This section describes a search for the biaxial strain in the (001) plane that brings the volume per atom of TaNbV2O8 (C222) to 12.377 Å³, within 0.030 Å³. All runs use SevenNet-0 in SevenNet. Calculations are available only at the following settings: -4.5, -3, -1.5 and 0 %.

A first calculation is carried out at 0 %. It gives 12.899 Å³.

The present value is too high. As stretching a crystal usually gives it more volume, the appropriate next setting is −3 %. The calculation at this setting gives 12.565 Å³.

From the last two points, a linear estimate puts the target at roughly −4.7 %. Using −4.5 %, the nearest available setting, the calculation gives 12.385 Å³.

This is sufficiently close to 12.377 Å³, and the search concludes at this point.